For Rh (fcc), the biaxial strain in the (001) plane is sought at which the c-axis product of resistivity and mean free path equals 3.08 ×10⁻¹⁶ Ω m² within 0.01 ×10⁻¹⁶ Ω m². The search uses PBEsol as implemented in the unnamed code. It should be borne in mind that the workflow permits runs at -1.5, -0.75, +0.75 and +1.5 % alone.

At −0.75 %, the starting point, the result is 3.15 ×10⁻¹⁶ Ω m².

Too high so far. A second run, needed to establish the direction, is made at +1.5 % and returns 3.31 ×10⁻¹⁶ Ω m².

On a linear estimate from the two most recent runs, the target lies near −1.73 %. A run at −1.5 %, the nearest available setting, gives 3.08 ×10⁻¹⁶ Ω m².

With this the target of 3.08 ×10⁻¹⁶ Ω m² is met to within tolerance, and no further runs are needed.